Our question: which of 10 crystals of space group Imm2 has a minimum direct gap of 0.99 eV, within 0.04 eV? We calculate the minimum direct gap for one candidate at a time, with HSE06@PBE in GPAW. All structures had already been relaxed with PBEsol. The calculations here used those structures. To guide the choice, we use the mean atomic mass. It is known for all candidates, as listed below.

\begin{tabular}{lr}
\hline
candidate & mean atomic mass (u) \\
\hline
Al2InAs3 & 66 \\
MgZn2O3 & 34 \\
Al2InP3 & 44 \\
Al2InSb3 & 89 \\
Si4SnC5 & 29 \\
AlGa4As5 & 68 \\
Sn2SeS3 & 69 \\
Cs2SnI4Br2 & 117 \\
Al5As3P2 & 42 \\
GaB2P3 & 31 \\
\hline
\end{tabular}

Here a rule from crystals of space group Imm2 helps. As the mean atomic mass goes up, the minimum direct gap mostly goes down in these crystals. We choose accordingly.

Our first calculation is for AlGa4As5. It gives 1.40 eV. Too high, so the next pick has a higher mean atomic mass. That is Al2InSb3, at 89 u, and it comes out at 1.49 eV. This is a setback. Al2InSb3 took us away from the target, against the rule of thumb. The mean atomic mass alone does not decide the result. We go on. Since the value exceeds the target, the next candidate should have a higher mean atomic mass. This is Cs2SnI4Br2, at 117 u, which yields 1.00 eV. This crystal meets the target, 0.99 eV, and we stop after three runs.